Here is how I searched the 12 crystals of space group R3m for one with a Young's modulus of 230.17 GPa, to within 3.00 GPa. Each Young's modulus was calculated separately with PBE in VASP. From earlier calculations, the volume per atom of each candidate is already known, as the table below shows.

| candidate | volume per atom (Å³) |
|---|---|
| HgCdSe2 | 30.327 |
| ZnSiN2 | 10.780 |
| Al4As3P | 22.845 |
| Mg2Cd2Te3Se | 33.579 |
| Cd5Se4S | 29.047 |
| ScAgS2 | 21.122 |
| BeHgS2 | 20.079 |
| Al4GaAs4P | 23.016 |
| Zn3Cd2Te3Se2 | 29.635 |
| Al4SbAsP2 | 23.669 |
| Mg2BeCd2Te5 | 32.770 |
| SnPbTeS | 30.012 |

Earlier results for crystals of space group R3m show that those with a larger volume per atom mostly have a lower Young's modulus, and I used this to guide the choice. For Al4As3P, the first one I calculated, the result was 104.27 GPa. The value fell short, so I went on to ZnSiN2, whose volume per atom of 10.780 Å³ is smaller. It came out at 229.62 GPa. This is therefore the crystal the search was meant to find, reached after two runs.